There are 15 sulfur vacancies to choose from, and the one wanted has a defect formation energy of 3.5 eV, to within 0.1 eV. Its defect formation energy is found by calculations with rev-vdW-DF2 in VASP 6.6.1, done for one candidate after another. The table below lists the maximum shift of a host atom of each candidate, taken from earlier calculations.

```
candidate  crystal structure                                                                               defect  max. shift of a host atom (Å)
Ga4SeS3                 P3m1  S vacancy (site 2 of 3), −0.8% biaxial strain in the (0001) plane, cell of 31 atoms                          0.164
TaCrS4                 P-6m2                                           S vacancy (next to 3 Ta), cell of 23 atoms                          0.095
Hf2Te2SeS               P3m1                                                          S vacancy, cell of 23 atoms                          0.052
ZnCdHgS3                  C2                                            S vacancy (site 4 of 4), cell of 23 atoms                          1.073
TiMoSe2S2               P3m1                                           S vacancy (next to 3 Ti), cell of 23 atoms                          0.645
WSnSe2S2                P3m1                                            S vacancy (next to 3 W), cell of 23 atoms                          0.178
Ti2SeSO                P-6m2                                            S vacancy (6-fold site), cell of 29 atoms                          0.091
Mo4Se3S5                P3m1                                            S vacancy (site 1 of 5), cell of 35 atoms                          0.091
Mo2TeSeS2               P3m1                                            S vacancy (site 4 of 4), cell of 35 atoms                          0.138
WSeS                   P-6m2                                                          S vacancy, cell of 23 atoms                          0.044
SbS                    P-3m1                                            S vacancy (site 3 of 3), cell of 35 atoms                          0.340
Pt3Se4S2                P3m1                                            S vacancy (site 1 of 2), cell of 35 atoms                          0.206
TiMoS4                 P-6m2                                           S vacancy (next to 3 Mo), cell of 23 atoms                          0.084
TiWSe2S2               P-6m2                                                          S vacancy, cell of 23 atoms                          0.848
ZnIn2S4                  R3m                                  S vacancy (next to 3 In and 1 Zn), cell of 27 atoms                          1.472
```

For sulfur vacancies, previous calculations suggest that a larger maximum shift of a host atom usually goes together with a smaller value of the defect formation energy. The search made use of this trend.

Starting with the S vacancy in Ga4SeS3, the defect formation energy comes out as 3.0 eV.

Since the result is below the target, a crystal with a smaller maximum shift of a host atom is chosen next. This is the S vacancy in WSeS, whose maximum shift of a host atom is 0.044 Å, and it gives 3.7 eV.

A straight line through the two latest results points to a maximum shift of a host atom near 0.078 Å. The remaining candidate closest to this is the S vacancy in TiMoS4 (0.084 Å). The calculation yields 3.5 eV.

After three runs, the S vacancy in TiMoS4 is found to meet the target, with 3.5 eV.